At what share of Bi replaced by As is the maximum zone-centre vibration frequency of BaMg2Bi2 (P-3m1) equal to 285 cm⁻¹, within 3 cm⁻¹? PET-OMAD-S calculations in UPET 0.3.1 give the answer. Calculations can be done at 0, 25, 50, 75 and 100 % and at no other setting.

At 75 % the result is 278 cm⁻¹. The result is too low, and a single run cannot tell which way to move. At 100 % it is 287 cm⁻¹.

This meets the target of 285 cm⁻¹: 100 % gives 287 cm⁻¹. By interpolation, 285 cm⁻¹ itself corresponds to about 94.4 %.